A mean nearest-neighbour distance of 2.5182 Å, within 0.0020 Å, was sought for Al4CuRu (P4/mmm) by varying the biaxial strain in the (001) plane. All runs were performed with PBEsol in SIESTA. Only the values -1, 0, +1 and +2 % can be sampled in the calculations.

The calculation at 0 %, the first of the series, gave 2.5314 Å. The result up to this point was too high. This, together with the fact that stretching a crystal usually moves its atoms apart, led to -1 % being calculated next, and 2.5172 Å was obtained.

With this, the target was reached to within the tolerance after two runs in total. By interpolation between the runs, a value of exactly 2.5182 Å would be reached at about -0.93 %.